# Films that contain scandium screened by surface energy

The question was which of 10 films that contain scandium had a surface energy of 2.953 J/m², within 0.060 J/m². It was answered by PET-MAD-S 1.6+D3(BJ) calculations in UPET, one candidate after another.

For each candidate, the mean nearest-neighbour distance from earlier calculations is given here.

```json
[
  {"candidate": "ScInN2(010)", "crystal structure": "Pna2_1", "film": "7.0 Å", "mean nearest-neighbour distance (Å)": 2.0590},
  {"candidate": "Sc5AlN6(100)", "crystal structure": "C2/m", "film": "20.1 Å", "mean nearest-neighbour distance (Å)": 2.1540},
  {"candidate": "ScAlN2(110)", "crystal structure": "P4/mmm", "film": "10.7 Å", "mean nearest-neighbour distance (Å)": 2.0757},
  {"candidate": "YSc2InN4(010)", "crystal structure": "C2/m", "film": "6.6 Å", "mean nearest-neighbour distance (Å)": 2.1071},
  {"candidate": "Y2ScAlN4(010)", "crystal structure": "C2/m", "film": "4.9 Å", "mean nearest-neighbour distance (Å)": 2.0881},
  {"candidate": "Sc3AlInN5(010)", "crystal structure": "Cm", "film": "4.5 Å", "mean nearest-neighbour distance (Å)": 2.1085},
  {"candidate": "Sc2O3(0001)", "crystal structure": "P-3m1", "film": "5.5 Å", "mean nearest-neighbour distance (Å)": 2.1128},
  {"candidate": "ScAl2InN4(11-20)", "crystal structure": "R-3m", "film": "7.7 Å", "mean nearest-neighbour distance (Å)": 2.0172},
  {"candidate": "Sc4InN5(100)", "crystal structure": "C2/m", "film": "4.6 Å", "mean nearest-neighbour distance (Å)": 2.0114},
  {"candidate": "YSc4N5(100)", "crystal structure": "I4/m", "film": "7.2 Å", "mean nearest-neighbour distance (Å)": 2.1002}
]
```

In earlier results for films that contain scandium, those with a larger mean nearest-neighbour distance mostly had a lower surface energy, and this trend guided the search.

The first candidate was Y2ScAlN4(010), with a surface energy of 2.732 J/m². The result was below the target, and the next candidate was chosen with a smaller mean nearest-neighbour distance. This was ScAlN2(110) (2.0757 Å), which gave 1.571 J/m². For ScAlN2(110), the value moved the wrong way despite the rule of thumb, which showed that the mean nearest-neighbour distance was not the only factor. The search was continued. Being too low, this pointed to a crystal with a smaller mean nearest-neighbour distance. The choice was Sc4InN5(100), with 2.0114 Å, and it gave 3.915 J/m². Since the value was too high, ScInN2(010) was calculated next, as its mean nearest-neighbour distance of 2.0590 Å was larger. The result was 1.801 J/m². A straight line through the last two results put the target at a mean nearest-neighbour distance of about 2.0331 Å. Of the crystals left, ScAl2InN4(11-20) came nearest (2.0172 Å), and it gave 2.951 J/m². The value was within the tolerance, so this crystal was taken as the result of the search.